# Searching crystals of space group I-4m2 that contain phosphorus for a chosen mean nearest-neighbour distance

This example shows how to search 15 crystals of space group I-4m2 that contain phosphorus for a mean nearest-neighbour distance of 2.6149 Å, to within 0.0300 Å, by calculating the mean nearest-neighbour distance of one candidate at a time with r2SCAN in VASP 6.6.1. The table below lists the mean atomic mass of each candidate, which is already known.

| candidate | mean atomic mass (u) |
|---|---|
| Sc2AsPO8 | 26.98 |
| Ga2SbP3 | 59.02 |
| Ga2InSb2P | 88.13 |
| Ga2InAs2P | 72.51 |
| Al2InAs2P | 58.27 |
| Al3P2N | 26.15 |
| Al2GaP3 | 36.10 |
| GaSb2As2P | 82.34 |
| GaIn2P3 | 65.38 |
| In3As2P | 87.55 |
| AlB2AsP2 | 30.91 |
| AlB2PN2 | 17.93 |
| Ga2CuPSe2 | 65.32 |
| Al5As3P2 | 42.16 |
| Al2GaAsP2 | 43.43 |

In earlier results for crystals of space group I-4m2 that contain phosphorus, the mean atomic mass and the mean nearest-neighbour distance mostly rise together, with a higher mean atomic mass going with a larger mean nearest-neighbour distance. This tells us which candidate to pick.

We start with Al5As3P2, whose mean nearest-neighbour distance comes out as 2.4114 Å. That is too low, so we pick a crystal with a higher mean atomic mass: Ga2SbP3, whose mean atomic mass is 59.02 u. It gives 2.4291 Å. The result is below the target, so the next candidate should have a higher mean atomic mass. We choose Ga2InAs2P, with 72.51 u, and get 2.4567 Å. Too low. Following the rule of thumb, we move to a higher mean atomic mass and try In3As2P (87.55 u), which gives 2.6063 Å. That falls within the tolerance, so the search among the crystals is complete.